# Screening crystals that contain bismuth for a target formation energy

Which of 14 crystals that contain bismuth reaches a formation energy of -2.2160 eV/atom, within 0.0900 eV/atom? To answer this, I computed the formation energy of one candidate at a time with PBEsol in VASP 6.6.1.

Table 1 lists the mean nearest-neighbour distance of each candidate, taken from earlier calculations.

| candidate | mean nearest-neighbour distance (Å) |
|---|---|
| Na2Sn5Bi (I4/mmm) | 3.3218 |
| InAg7AuBi (Pm) | 2.8567 |
| InNi2CuBi (P3m1) | 2.5309 |
| BiSb (P2/c) | 2.9656 |
| LaReBiSb (I4/mmm) | 2.9787 |
| CoRuBi2O6 (P4/mmm) | 2.0748 |
| TaNbBi2O8 (P2) | 2.0026 |
| Sc6InBiN8 (C2/m) | 2.2199 |
| Al4GaBi3O12 (R3) | 1.9678 |
| Ga3Bi2As (P3m1) | 2.5938 |
| Ga2InBiAs2 (P3m1) | 2.5191 |
| SrSnBi2O6 (Fm-3m) | 2.3332 |
| Al2Ga3Bi2Sb3 (R3m) | 2.6771 |
| MgZrBi2 (R-3m) | 2.9930 |

The choice of candidates was guided by earlier results for crystals that contain bismuth, in which a larger mean nearest-neighbour distance was mostly accompanied by a higher formation energy.

The first candidate was Na2Sn5Bi, for which I obtained a formation energy of -0.1481 eV/atom. This is too high, so I turned to a crystal with a smaller mean nearest-neighbour distance: SrSnBi2O6, whose mean nearest-neighbour distance is 2.3332 Å. It gave -1.3221 eV/atom. With the result too high, I selected Al4GaBi3O12, which has a smaller mean nearest-neighbour distance of 1.9678 Å. It yielded -2.2283 eV/atom. This matches the target of -2.2160 eV/atom within the tolerance, so the search ended here after three runs.